### Finding a crystal with a target band gap among crystals of space group R-3

The task is to find a band gap of 5.132 eV, within 0.200 eV, among 12 crystals of space group R-3. Candidates are calculated one at a time using r2SCAN in VASP.

For each candidate, the mean nearest-neighbour distance is known from earlier calculations and is shown below.

| candidate | mean nearest-neighbour distance (Å) |
|---|---|
| La2AlInO6 | 2.0332 |
| Lu4Ti3O12 | 1.9942 |
| SrSnB2O6 | 1.5624 |
| LaPb2BiO6 | 2.2311 |
| YScB2O6 | 1.5448 |
| VCrF6 | 1.9188 |
| Na2WSnO6 | 2.0150 |
| Zr3CN | 2.2902 |
| TaV6N7 | 1.9544 |
| Al10CuW | 2.7294 |
| LuScB2S6 | 1.9813 |
| Si | 2.3500 |

The choice is guided by earlier results for crystals of space group R-3: where the mean nearest-neighbour distance is larger, the band gap is mostly smaller. We begin with Na2WSnO6, which gives 3.402 eV. The result falls short of the target. We move to a smaller mean nearest-neighbour distance and take SrSnB2O6 (1.5624 Å), which yields 4.610 eV. Too low. The next choice is YScB2O6, whose mean nearest-neighbour distance of 1.5448 Å is smaller, and its result is 5.168 eV. That meets the target of 5.132 eV within the tolerance. The search ends here, after three runs.